We look for a density of states near the Fermi level of 0.29 states/eV per atom, within 0.02 states/eV per atom, among 12 films that contain niobium, calculating one candidate at a time with r2SCAN in VASP 6.6.1.

The table below lists the mean nearest-neighbour distance of every candidate, taken from earlier calculations.

| candidate | crystal structure | film | mean nearest-neighbour distance (Å) |
|---|---|---|---|
| NbIrSi(001) | Pnma | 14.5 Å | 2.48 |
| NbW(010) | Cmme | 6.8 Å | 2.74 |
| NbAlN2(11-20) | R-3m | 7.2 Å | 2.00 |
| TiNbAl6(010) | C2/m | 5.7 Å | 2.68 |
| Nb2VCN2(110) | I4/mmm | 8.6 Å | 2.09 |
| NbP(11-20) | WC type | 4.9 Å | 2.50 |
| NbAlNi2(110) | Heusler | 8.4 Å | 2.47 |
| NbN(11-20) | WC type | 7.3 Å | 2.14 |
| Nb3MoCN2(100) | I4mm | 8.7 Å | 2.12 |
| HfNbC2(110) | P4/mmm | 4.5 Å | 2.19 |
| Ta3NbC4(010) | C2/m | 7.9 Å | 2.14 |
| NbMo2(10-10) | P-3m1 | 7.7 Å | 2.58 |

Among films that contain niobium, a larger mean nearest-neighbour distance mostly goes with a higher density of states near the Fermi level, according to earlier results. This helps us choose. Candidate one is Nb2VCN2(110), and its density of states near the Fermi level is 0.49 states/eV per atom. To come down, we choose NbAlN2(11-20), whose mean nearest-neighbour distance is smaller, at 2.00 Å. Its result is 0.31 states/eV per atom. That matches 0.29 states/eV per atom closely enough, and we have found our crystal.